Which of 17 crystals of two elements has a transverse speed of sound of 1.811 km/s, within 0.100 km/s? Candidates are run in turn with MACE-MPA-0 in MACE 0.3.16. The candidates and their volumes per atom, as obtained in earlier calculations, are listed here.

```
candidate	structure	volume per atom (Å³)
KAs2	cubic Laves	24.22
CoNi3	Cmmm	10.95
CoPd8	I4/mmm	15.05
PtRu3	Cu3Au type	14.21
Si3Sn	P-4m2	23.98
YN	rock salt	14.85
MnFe3	Pmma	11.40
NiPd	P4mm	13.26
Al5Ni	P4/mmm	15.00
YB6	Pm-3m	9.95
Co3Pd	Cmmm	12.22
CaB6	Pm-3m	10.06
LaSn3	Cu3Au type	27.65
NiPd	WC type	13.37
LuAl3	P6_3/mmc	18.69
VCu3	P6_3/mmc	12.71
PbSe	rock salt	30.22
```

In earlier results for crystals of two elements, volumes per atom and transverse speeds of sound mostly moved in opposite directions: a larger volume per atom, a lower transverse speed of sound. This trend guides the selection here.

1. The first candidate is YB6. Its transverse speed of sound comes out as 3.705 km/s.
2. The value exceeds the target. Next is Si3Sn, which has a larger volume per atom (23.98 Å³). Result: 3.010 km/s.
3. This is too high, so a crystal with a larger volume per atom is next: PbSe, with 30.22 Å³. It gives 1.673 km/s.
4. A straight line through the two latest points meets the target near a volume per atom of 29.58 Å³, so LaSn3 (27.65 Å³) is chosen. Result: 1.746 km/s.

This crystal meets the target, and no further candidates need to be checked.